### Searching crystals that contain boron for a target effective hole mass

Which of 12 crystals that contain boron has an effective hole mass of 1.10 mₑ, to within 0.06 mₑ? We calculate the effective hole mass one candidate at a time with SCAN in VASP. Before these calculations, all structures had been relaxed with PBEsol. The table below lists the band gap of each candidate, taken from earlier calculations.

| candidate | structure | band gap (eV) |
|---|---|---|
| ScIn3B2N6 | Cm | 0.7 |
| Y2GaBN4 | P3m1 | 1.0 |
| B5SbAs2P2 | I-4m2 | 0.5 |
| Zn6AlGa2BN8 | P1 | 1.0 |
| YBO3 | cubic perovskite | 3.4 |
| AlBP2 | Pmc2_1 | 0.6 |
| AlBN2 | Pmc2_1 | 4.6 |
| Sc2GaBN4 | P3m1 | 2.8 |
| Al2InB3N6 | P3m1 | 0.9 |
| AlBPN | Pmc2_1 | 1.0 |
| TaNbB2O8 | I-4m2 | 3.4 |
| B2PN | P3m1 | 0.5 |

The choice is guided by a trend seen in earlier results for crystals that contain boron: a larger band gap mostly means a larger effective hole mass.

The search begins with Y2GaBN4. Its calculated effective hole mass is 1.83 mₑ. This is too high, so we go to a crystal with a smaller band gap: B5SbAs2P2, whose band gap is 0.5 eV. It gives 0.26 mₑ. A straight line through the last two points reaches the target at a band gap near 0.8 eV. The best match left is Al2InB3N6, with a band gap of 0.9 eV, which gives 1.12 mₑ. The search ends here, since this crystal is the one sought.